# A search among crystals of space group C2/m that contain oxygen for a given minimum direct gap: progress report

Using G0W0@PBEsol in VASP 6.6.1, we calculate the minimum direct gap of 11 crystals of space group C2/m that contain oxygen one at a time until we find one at 5.230 eV, within 0.100 eV. Before these calculations, the structures had already been relaxed with PBEsol. To guide the choice, the table gives the mean atomic mass of every candidate, which we already have.

| candidate | mean atomic mass (u) |
|---|---|
| NaLiAl2O4 | 18 |
| Ta2ZnO6 | 58 |
| Ba2LaNbO6 | 60 |
| Ga2Si2O7 | 28 |
| Li2ZnGeO4 | 27 |
| Li2CdGeO4 | 33 |
| V2ZnO6 | 29 |
| In2Si2O7 | 36 |
| V2CdO6 | 34 |
| Si3GeO8 | 24 |
| Mg2As2O7 | 28 |

For crystals of space group C2/m that contain oxygen, previous results suggest that the mean atomic mass and the minimum direct gap tend to move in opposite directions: a higher mean atomic mass mostly means a smaller minimum direct gap. The search makes use of this.

1. A first run for In2Si2O7 yields 4.997 eV.
2. The result is below the target, which points to a crystal with a lower mean atomic mass. Next is V2CdO6 (34 u), giving 3.832 eV.
3. The result for V2CdO6 moved away from the target, against the rule of thumb, so the mean atomic mass is not all that counts. Since the value is too low, we picked NaLiAl2O4, which has a lower mean atomic mass of 18 u. The result is 8.422 eV.
4. A straight line through the last two results puts the target at a mean atomic mass of about 29 u. Of the remaining candidates, V2ZnO6 (29 u) comes nearest, and it gives 3.922 eV.
5. Drawing a straight line through the last two results, we expect the target at a mean atomic mass of roughly 26 u. Li2ZnGeO4, with 27 u, is the nearest remaining candidate and gives 5.163 eV.

This is within the tolerance, so this crystal is the one sought.